## Searching crystals that contain tellurium for a target net spin moment per atom

Using the unnamed code with PBE, we calculate the net spin moment per atom of 16 crystals that contain tellurium, one at a time, looking for a value of 1.81 μB within 0.07 μB. For each candidate the mean nearest-neighbour distance is known from earlier work, and the values are shown below.

```
candidate           mean nearest-neighbour distance (Å)
MnPtTe2 (P-3m1)                                   2.832
Cr4AlCuTe8 (F-43m)                                2.664
MnZn2Te3 (Imm2)                                   2.682
MnCdTe2 (I-42d)                                   2.774
MnTe2 (Pa-3)                                      2.754
NdTe (rock salt)                                  3.223
Cr3TeO8 (Pm)                                      1.917
CrNiTe2 (P-3m1)                                   2.715
FeAuTeO (Cmme)                                    2.429
DyTlTeSe (R3m)                                    3.080
NiCu2Te3 (P-6m2)                                  2.527
MoTe2 (Pa-3)                                      2.793
Sr2NiTeO6 (P4/mcc)                                2.110
FeGe3Te2SeS (Pm)                                  2.615
Sr2NiTeO6 (P4/mbm)                                2.080
SmSbTe (P4/nmm)                                   3.163
```

To guide the choice, we rely on earlier results for crystals that contain tellurium: where the mean nearest-neighbour distance is larger, the net spin moment per atom is mostly larger as well.

The search begins with MoTe2, for which the result is 0.67 μB. To bring the value up, we pick a crystal with a larger mean nearest-neighbour distance: NdTe, at 3.223 Å. This gives 1.87 μB. That is within the tolerance, so the search ends here after two runs.